Our question is which of 13 crystals of four elements has a maximum instantaneous d-shell moment of 1.49 μB, allowing a tolerance of 0.03 μB. We calculate the maximum instantaneous d-shell moment with PBEsol+DMFT in w2dynamics, one candidate after another. The geometry of each crystal was taken from a previous relaxation, which used r2SCAN as its method. The calculations assume a paramagnet at 600 K.

The maximum lasting d-shell moment of each candidate is already known from earlier calculations, and the table below lists it.

```
candidate	max. lasting moment of a d shell (μB)
ZrTiCN (R3m)	0.0
TiMoSiC3 (P3m1)	0.2
Ti3Ta3SiGe2 (P-62m)	0.1
HfNbMo2N4 (P4/mmm)	0.3
HfTi2NbN4 (P4/mmm)	0.1
TiAlWMo (P4mm)	0.1
Hf2NbVN4 (Cm)	0.4
Ta2CrRuN2 (P4mm)	1.1
TiAlMo2C2 (P6_3/mmc)	0.1
ScInPdPt (F-43m)	0.0
Hf2TiTaN2 (Amm2)	0.1
BaSrCuO3 (Pmmm)	0.3
Ti2Co3PtIr2 (C2/m)	0.4
```

To choose among the candidates, we rely on earlier results for crystals of four elements. In those, a larger maximum lasting d-shell moment has mostly been accompanied by a larger maximum instantaneous d-shell moment.

We begin with Ta2CrRuN2, whose maximum instantaneous d-shell moment comes out as 2.20 μB. This is too high, so we next try a crystal with a smaller maximum lasting d-shell moment: Hf2NbVN4, whose maximum lasting d-shell moment is 0.4 μB. It gives 1.77 μB. Since the result is too high, the next candidate should have a smaller maximum lasting d-shell moment. TiMoSiC3, at 0.2 μB, gives 1.73 μB. The result is too high. Following our rule, we turn to ZrTiCN, which has a smaller maximum lasting d-shell moment of 0.0 μB, and obtain 1.47 μB. So this is the crystal we were looking for, with a result close enough to 1.49 μB. The search took four runs.